Using LDA in GPAW, we determine at which biaxial strain in the (001) plane the band gap of CO2 (Pnma) comes to 7.564 eV, within 0.004 eV. The crystal structures were relaxed beforehand with HSE06+D3, a different method from the one used for the values here. For this question, results exist at 0, +0.75, +1.5 and +2.25 % only.

The first run, at 0 %, gives 7.476 eV. Run one used an extreme setting and fell short of the target. With only one direction left to try, +0.75 % came next and gave 7.506 eV. Drawing a straight line through the last two points gives about +2.20 % for the target. The nearest setting we can use is +2.25 %. It gives 7.565 eV. This is close enough to 7.564 eV to stop, after three runs in total.